**Dependence of the ionisation energy of MoSe2 (single layer) on biaxial strain in its plane**

For MoSe2 (single layer), the biaxial strain in its plane is varied until the ionisation energy lies within 0.005 eV of 5.258 eV. The ionisation energy at each setting is calculated with RPBE in SIESTA 5.4.2. Runs are available only at -1, -0.5, 0, +0.5 and +1 %.

The search starts at 0 %, where the value is 5.234 eV.

Below target. A second point at +0.5 % is needed to see the direction and gives 5.257 eV. The result matches the target of 5.258 eV within the tolerance, so the search stops after two runs.